At which share of In replaced by Al does the mean nearest-neighbour distance of GaInAs2 (Cm) come to 2.4624 Å, within 0.0030 Å? This question is answered here with PBEsol calculations in VASP. Only the settings 0, 33.3, 66.7 and 100 % were available for the runs.

At 100 %, the first calculation gives 2.4538 Å. A value below the target was obtained in the first run, which used a setting at one end of the range. The search is therefore continued on the one remaining side, with 33.3 %. The result is 2.4787 Å. The last two runs give a straight line that meets the target at roughly 77 %, and the run at the closest available setting, 66.7 %, gives 2.4627 Å. As this falls within the allowed deviation from 2.4624 Å, the search stopped here, having taken three runs in total.